The question here: at what biaxial strain in the (0001) plane does the volume per atom of LiNbO3 (R3c) reach 10.763 Å³, within 0.030 Å³? We answer it with PET-OMat-S calculations in UPET. In this set of calculations, runs are possible at -2, -1, 0, +1 and +2 % and nowhere in between.

At +2 %, the first result is 11.371 Å³. The current value is too high. From physics, stretching a crystal usually gives it more volume, so the search moves on to +1 %. The result is 11.211 Å³. A straight line through the last two runs reaches the target at about −1.8 %. The nearest available setting is −2 %, and it gives 10.750 Å³. That meets the target, so we stop after three runs.